I ask at which strain along [010] under uniaxial stress the mean nearest-neighbour distance of HfTiN (Cmmm) reaches 2.1266 Å, within 0.0008 Å, and answer this with PBEsol calculations in the unnamed plane-wave code. The settings available to me were -2.4, -1.2, 0, +1.2 and +2.4 %, and I have no results in between.

A first calculation at 0 % results in 2.1199 Å.

At this point my result was too low. It is known that stretching a crystal usually moves its atoms apart, so the next setting I chose was +2.4 %, and it yielded 2.1268 Å. This matches the target of 2.1266 Å within the tolerance, so I stopped the search after two runs.